Target: volume per atom = 12.644 Å³ ± 0.500 Å³. Candidates: 13 crystals of three elements. Method: MACE-MPA-0 in MACE, one candidate per run.

The mean atomic mass of each candidate is already known and is listed below.

```
candidate  structure  mean atomic mass (u)
LaAlO3        P2_1/m                  42.8
LuYTl6        P4/mmm                 186.3
Mg2SnO4       spinel                  33.0
LuIr3B2       P6/mmm                 128.9
CuAu3Sn4        C2/m                 141.2
SrPt3O4        Pm-3n                  92.1
ScVB4           Pmmm                  23.2
GaAlP2            Pm                  39.7
TaNbC           P3m1                  95.3
AgGeB4          Pmmm                  37.3
PdPtSn2       Pmn2_1                 134.7
Al2CoRu     I4_1/amd                  53.5
TiTa2Si6        C222                  64.3
```

In earlier results for crystals of three elements, the volume per atom mostly rises with the mean atomic mass: a higher mean atomic mass goes with a larger volume per atom. The candidates are chosen accordingly.

1. Run 1: LuYTl6, 26.860 Å³.
2. The value is above the target, which calls for a lower mean atomic mass. Al2CoRu, at 53.5 u, gives 12.702 Å³.

With this result the crystal matches the target of 12.644 Å³ within the tolerance, and the search stops.